At which biaxial strain in the (001) plane does the mean nearest-neighbour distance of SrPd2As2 (I4/mmm) come to 2.7215 Å, within 0.0003 Å? We answer this with r2SCAN runs in GPAW 26.7.0. We can run the calculations only at 0, +1, +2 and +3 %.

At +1 % the calculation returns 2.7207 Å. The current value is too low. Because stretching a crystal usually moves its atoms apart, the search continues with +3 % and gets 2.7235 Å. We fit a straight line to the last two runs, which hits the target near +1.6 %. The run at +2 %, closest to that, gives 2.7221 Å. The target of 2.7215 Å lies between the results for +1 % and +2 %, which are neighbouring settings, but neither result falls within the tolerance. The closest is +2 %, with 2.7221 Å. A straight line between the two results reaches the target at about +1.6 %. The search ends without a match.